**Share of Be replaced by Al as a means of fixing the mean nearest-neighbour distance of BeRh (CsCl type)**

Target: a mean nearest-neighbour distance of 2.54 Å ± 0.02 Å for BeRh (CsCl type). Parameter varied: share of Be replaced by Al. Method: PBEsol, VASP 6.6.1. The protocol allows calculations at 0, 33.3, 66.7 and 100 % and at no intermediate or further settings.

Starting at 66.7 %, the calculation yields 2.49 Å. The value falls short of the target, and one run does not show which way to go, so 0 % is tried next. It gives 2.38 Å. On a linear estimate the target lies at about 97 %. Of the settings available, 100 % is nearest. It gives 2.57 Å. At this point the search stops without success. The results for the adjacent settings 66.7 % and 100 % lie on either side of the target of 2.54 Å, but neither is within the tolerance. Setting 100 % is the closer, with 2.57 Å. Drawing a straight line between the two results gives about 88 % for the target.